Which of these 10 crystals of space group P-3m1 has a maximum zone-centre phonon frequency without LO shift of 333.39 cm⁻¹, give or take 20.00 cm⁻¹? We go through them one by one, computing the maximum zone-centre phonon frequency without LO shift with PBEsol in VASP.

We already know the mean atomic mass of all the candidates:

```
candidate   mean atomic mass (u)
Ba3HfSn2O9                    65
AlCu2Ag                       65
Cs2AlCuCl6                    57
NiPdSn2                      101
Al3Ni2Ru                      50
Lu2GaInO6                     63
K2PdC2                        42
BaSn2                        125
Na2AgI3                       89
ZnIn2Ni                       88
```

What guides the choice is a trend in earlier results for crystals of space group P-3m1: where the mean atomic mass is higher, the maximum zone-centre phonon frequency without LO shift is mostly lower.

Beginning with BaSn2, we get a maximum zone-centre phonon frequency without LO shift of 152.48 cm⁻¹.

We're below the target, so we pick NiPdSn2, whose mean atomic mass of 101 u is lower. That gives 244.22 cm⁻¹.

The value is too low. The next choice is therefore ZnIn2Ni, which has a lower mean atomic mass of 88 u, and its result is 270.93 cm⁻¹.

Drawing a straight line through the last two points, the target should sit near a mean atomic mass of 58 u. The closest remaining candidate is Cs2AlCuCl6, at 57 u, which gives 345.75 cm⁻¹.

With 345.75 cm⁻¹, Cs2AlCuCl6 meets the target of 333.39 cm⁻¹. The search took four runs.